## Which of the crystals of two elements has the mean nearest-neighbour distance I was after

To find which of 11 crystals of two elements reaches a mean nearest-neighbour distance of 2.72 Å (within 0.02 Å), I ran PBEsol in the unnamed code on one candidate after another. For each candidate I already had the mean atomic mass, shown in this table.

```
candidate     structure  mean atomic mass (u)
Ge9C                R3m                    67
TiPd7            I4/mmm                    99
CoSn             P6/mmm                    89
La3Ge7             Cmmm                    93
TiPd             P2_1/m                    77
InHg               R-3m                   158
ZrRh3        Cu3Au type                   100
ErSc            WC type                   106
Al5Mo               R32                    38
Nb3Rh             Pm-3n                    95
Ag2Sn      antifluorite                   111
```

I chose the next candidate using a trend from earlier results: for crystals of two elements, a higher mean atomic mass mostly means a larger mean nearest-neighbour distance. The first candidate is ZrRh3, and its mean nearest-neighbour distance comes out as 2.76 Å. With the value too high, the next candidate is Nb3Rh, with a lower mean atomic mass (95 u). It yields 2.63 Å. The value is too low, so TiPd7 is tried next for its higher mean atomic mass of 99 u. It gives 2.71 Å. This is the one, and the search ends here.